# Dependence of the minimum direct gap of CdSiCS (P3m1) on strain along [0001] under uniaxial stress

The search described here concerns the strain along [0001] under uniaxial stress at which the minimum direct gap of CdSiCS (P3m1) attains 1.005 eV, allowing a deviation of 0.020 eV. It relies on calculations with PW91, run in PySCF 2.15.1. Prior to these calculations, the structures were relaxed with PBEsol. The set of permitted settings comprises -1.5, -1, -0.5 and 0 % and nothing beyond these.

An initial calculation at 0 % yields 0.881 eV. At the limit of the range the value obtained was lower than required. The search therefore moves inward to -1 %, for which the calculation gives 1.119 eV. Drawing a straight line through the two most recent runs gives an estimate of about -0.52 %. Of the available settings, -0.5 % lies nearest, and the run there gives 1.001 eV. With this result the target of 1.005 eV is met within the tolerance, and the search is complete.